**Matching a chosen density within crystals that contain arsenic**

Runs with optB88-vdW in CP2K are made on 11 crystals that contain arsenic, one candidate at a time, to find one with a density of 4.546 g/cm³ to within 0.040 g/cm³. The mean atomic mass of every candidate is already known and is listed below.

| candidate | mean atomic mass (u) |
|---|---|
| BaMg2As2 (P-3m1) | 67.16 |
| TaAs (rock salt) | 127.94 |
| ZnSnAs2 (I-42d) | 83.48 |
| AlGa5SbAs5 (P3m1) | 72.66 |
| Al3GaIn2Sb5As (Cm) | 88.67 |
| Zn4As2Se (P-6m2) | 70.05 |
| In3As2P (I-4m2) | 87.55 |
| Sn2AsF (Pmn2_1) | 82.83 |
| InPbAsI2 (P-6m2) | 130.15 |
| Al2GaAs3 (I-4m2) | 58.08 |
| Ga5SbAsP3 (P1) | 63.82 |

As a guide: in earlier results for crystals that contain arsenic, a higher mean atomic mass usually came with a higher density.

A first run on InPbAsI2 returns a density of 4.991 g/cm³. That is too high, so a crystal with a lower mean atomic mass is next: TaAs, whose mean atomic mass is 127.94 u. It gives 11.514 g/cm³. TaAs went the wrong way, contrary to the rule of thumb. Clearly mean atomic mass does not settle the matter on its own, and we carry on. As the result is above the target, the next candidate should have a lower mean atomic mass. Ga5SbAsP3, at 63.82 u, comes out at 4.543 g/cm³. This crystal meets the target of 4.546 g/cm³, so no further candidates need checking.